The aim is to identify which of 14 crystals that contain aluminium has a shear modulus of 51 GPa within 3 GPa. Candidates are calculated one after another with MACE-MPA-0 in MACE.

For each candidate, the formation energy obtained in earlier calculations is shown below.

| candidate | structure | formation energy (eV/atom) |
|---|---|---|
| Al4In3As6P | Cm | -0.376 |
| Mn3AlIr4 | Im-3m | -0.403 |
| YAl2InO6 | R3 | -2.800 |
| Hf2AlPt | Pmmm | -0.652 |
| Al2In4B2Sb7As | Amm2 | 0.079 |
| YScAl2O6 | P2_1/c | -3.233 |
| Ta4Al11Rh | C222 | -0.368 |
| Al4BiSb3 | Pmm2 | -0.105 |
| AlCd2Cu | Pm | 0.036 |
| Al6NiAg3 | P-3m1 | -0.101 |
| Li4AlAgAu2 | R-3m | -0.395 |
| AlGa4As5 | Cm | -0.380 |
| Al2Ga2Sb3As | P-4m2 | -0.198 |
| AlCd2Pd | Pm | -0.273 |

For crystals that contain aluminium, it is known from earlier results that a higher formation energy is mostly accompanied by a lower shear modulus. This trend is used to select the next candidate. For Al2In4B2Sb7As, the first candidate, the calculated shear modulus is 19 GPa. This result is below the target, so a crystal with a lower formation energy is taken next: Hf2AlPt, whose formation energy is -0.652 eV/atom. It gives 49 GPa. The search ends here, since this crystal reaches the target of 51 GPa within the tolerance after two runs.